Task: among 11 crystals that contain niobium, find one with a band gap of 6.24 eV ± 0.20 eV. Each candidate is calculated separately with DD-RSH-CAM in the unnamed plane-wave code. Relaxation of the structures had been done earlier, with r2SCAN. The mean atomic mass of each candidate, known beforehand, is listed below.

| candidate | mean atomic mass (u) |
|---|---|
| NbInO4 (C2/m) | 45.3 |
| NbAlO4 (C2/m) | 30.6 |
| LuNbO4 (C2/m) | 55.3 |
| NbGaCl6 (R-3) | 46.9 |
| NbGaO4 (C2/m) | 37.8 |
| BaSrCa2Nb2O9 (P-3m1) | 42.3 |
| NbGaF6 (R-3) | 34.6 |
| Ba3SrNb2O9 (P-3m1) | 55.3 |
| SrCa3Nb2O9 (P-3m1) | 35.8 |
| NbGaBr6 (R-3) | 80.3 |
| Ba2SrCaNb2O9 (P-3m1) | 48.8 |

In earlier results for crystals that contain niobium, mean atomic masses and band gaps mostly move in opposite directions: a higher mean atomic mass, a smaller band gap. The selection follows this trend.

We start with NbGaO4 and obtain 6.55 eV.

Too high, so next comes a crystal with a higher mean atomic mass: BaSrCa2Nb2O9, at 42.3 u. It gives 6.16 eV.

This crystal matches the target value 6.24 eV, so the search stops after two runs.